For C (single layer), we vary the biaxial strain in its plane and calculate the minimum optical phonon frequency with LCBOP in LAMMPS until it meets 795 cm⁻¹, within 2 cm⁻¹. Our setup supports runs at -2.4, -1.2, 0, +1.2 and +2.4 % only.

The search begins at +1.2 %, with a result of 827 cm⁻¹.

This is too high, and one run does not show which way to move, so the second run goes to -1.2 %. It gives 810 cm⁻¹.

The last two runs, joined by a straight line, point to roughly -3.3 %. At -2.4 %, the nearest available setting, the result is 794 cm⁻¹.

This value falls within the tolerance, and the search concludes.